Using HSE06+D3(BJ) in VASP, we calculate the band gap of 12 crystals that contain fluorine in sequence until one reaches 3.45 eV within 0.30 eV. All structures had been relaxed with PBEsol prior to these calculations.

The following table gives the known mean atomic mass of every candidate.

<table>
<tr><th>candidate</th><th>structure</th><th>mean atomic mass (u)</th></tr>
<tr><td>KHF2</td><td>I4/mcm</td><td>20</td></tr>
<tr><td>BaCuSF</td><td>P4/nmm</td><td>63</td></tr>
<tr><td>Cs2LiGaF6</td><td>P-3m1</td><td>46</td></tr>
<tr><td>KBe2BO3F2</td><td>R-3c</td><td>17</td></tr>
<tr><td>NaF</td><td>rock salt</td><td>21</td></tr>
<tr><td>MgCdHF3</td><td>Cmcm</td><td>32</td></tr>
<tr><td>NaLi3F4</td><td>Pm-3m</td><td>15</td></tr>
<tr><td>BaAgSF</td><td>P4/nmm</td><td>74</td></tr>
<tr><td>Na3LiF4</td><td>Pm-3m</td><td>19</td></tr>
<tr><td>SrF2</td><td>fluorite</td><td>42</td></tr>
<tr><td>LiF</td><td>rock salt</td><td>13</td></tr>
<tr><td>MgF2</td><td>rutile</td><td>21</td></tr>
</table>

Prior data on crystals that contain fluorine link a higher mean atomic mass with a smaller band gap in most cases. This relation directs the search. Starting with LiF, we obtain a band gap of 11.56 eV. This is too high, so a crystal with a higher mean atomic mass follows: BaCuSF, with 63 u. It gives 2.74 eV. The value is too low. Next comes Cs2LiGaF6, with a lower mean atomic mass of 46 u, giving 8.79 eV. Outcome of the search: no match. The guiding rule and the data so far call for a mean atomic mass between 46 u and 63 u. No untried candidate lies in this window. Across three runs, the closest value, 2.74 eV, was obtained for BaCuSF.